Sought is the pressure at which TiAl (P4/mmm) has a change in volume per atom of -3.0 %, within 0.2 %. Calculations with LDA in SIESTA 5.4.2 are used. The settings available for runs are limited to 2, 4, 6 and 8 GPa.

The first run, at 6 GPa, gives -4.3 %.

Too low. A second run at 8 GPa is needed to establish the direction and gives -5.6 %.

A linear estimate from the last two runs puts the target near 4.0 GPa. At 4 GPa, the closest setting available, -3.0 % is obtained.

Since the target is reached within the tolerance, the search is complete.